Search among crystals that contain magnesium for a crystal with a prescribed Debye temperature

Among 11 crystals that contain magnesium, one with a Debye temperature of 262 K, within 20 K, was sought. The Debye temperature was calculated for one candidate at a time with UPET 0.3.1 at the PET-MAD-S 1.6+D3(BJ) level. Values of volume per atom from earlier calculations are collected below for all candidates.

```
candidate           volume per atom (Å³)
Mg3SbP (P3m1)                      22.15
Mg5Hg2Te6Se (Imm2)                 32.44
MgSiO3 (R-3)                        8.67
MgCd4Te3Se2 (R3m)                  31.66
Mg2Cd2SeS3 (Pmm2)                  24.44
Mg2Cd2TeSeS2 (Pm)                  26.73
MgGeO3 (R-3)                        9.62
MgCd7Te2Se2S4 (Pm)                 27.66
MgZnCd2Te4 (I-4)                   32.36
MgCdHgTe3 (C222)                   34.10
Mg4HgTe5 (Imm2)                    33.42
```

Since, for crystals that contain magnesium, a larger volume per atom has mostly been accompanied by a lower Debye temperature in earlier results, candidates are chosen with this in view.

For Mg5Hg2Te6Se, calculated first, the result was 173 K. Since the last result was too low, a candidate with a smaller volume per atom was taken. For MgCd7Te2Se2S4 (27.66 Å³), 192 K was obtained. A linear estimate from the last two results indicated a volume per atom of about 10.05 Å³. The nearest remaining candidate, MgGeO3 (9.62 Å³), yielded 724 K. Drawing a straight line through the previous two results pointed to a volume per atom of about 25.29 Å³. Among those left, Mg2Cd2SeS3 (24.44 Å³) was closest. Its result was 248 K. This crystal meets the tolerance and is recorded as the result of the search, which required four runs.